This section locates, by PBEsol calculations in SIESTA 5.4.2, the biaxial strain in the (010) plane for which the mean nearest-neighbour distance of ZnSiN2 (Pna2_1) equals 1.831 Å within 0.001 Å. Calculations are available only at 0, +0.8, +1.6 and +2.4 %.

Starting at 0 %, we obtain 1.818 Å. The value so far is too low. Since stretching a crystal usually moves its atoms apart, the next run used +0.8 %, which gave 1.822 Å. The linear estimate from the last two runs places the target near +2.60 %. We run at +2.4 %, the closest available setting, and obtain 1.831 Å. This value falls within the tolerance, and no further runs are needed.